## Locating a desired density of states near the Fermi level among crystals that contain ruthenium

This search covered 13 crystals that contain ruthenium and sought a density of states near the Fermi level of 1.16 states/eV per atom, within 0.04 states/eV per atom. Each candidate was calculated individually with WC using SIESTA 5.4.2. The calculations were carried out on structures relaxed with PBE. The table below gives the known mean atomic mass of each candidate.

<table>
<tr><th>candidate</th><th>structure</th><th>mean atomic mass (u)</th></tr>
<tr><td>NiRu</td><td>R-3m</td><td>79.88</td></tr>
<tr><td>AlInCo4Ru2</td><td>R-3m</td><td>72.46</td></tr>
<tr><td>ZrRuSi</td><td>P-62m</td><td>73.46</td></tr>
<tr><td>Ti2NbRu4Mo</td><td>Pmmm</td><td>86.11</td></tr>
<tr><td>CoRuSiGe</td><td>Pm</td><td>65.18</td></tr>
<tr><td>Ni3Ru4</td><td>C2/m</td><td>82.91</td></tr>
<tr><td>Co3Cu5Ru2</td><td>P-6m2</td><td>69.67</td></tr>
<tr><td>Co2RuMo3Si3</td><td>P3m1</td><td>65.67</td></tr>
<tr><td>Ni2RuMo3Si3</td><td>P3m1</td><td>65.62</td></tr>
<tr><td>SrRu2PbO6</td><td>I-42m</td><td>59.30</td></tr>
<tr><td>Fe5Pt2Ru</td><td>Cmmm</td><td>96.31</td></tr>
<tr><td>CoAg2Ru</td><td>Heusler</td><td>93.94</td></tr>
<tr><td>CoPtRuSi6</td><td>Imm2</td><td>58.18</td></tr>
</table>

The selection relied on a trend observed earlier for crystals that contain ruthenium: where the mean atomic mass was higher, the density of states near the Fermi level was mostly higher as well.

We began with Ni2RuMo3Si3, which gave 0.31 states/eV per atom. The value lay below the target, and the search moved to a higher mean atomic mass. The candidate CoAg2Ru, with a mean atomic mass of 93.94 u, gave 1.17 states/eV per atom. The result met the target of 1.16 states/eV per atom within the tolerance, and this crystal was taken as the one sought.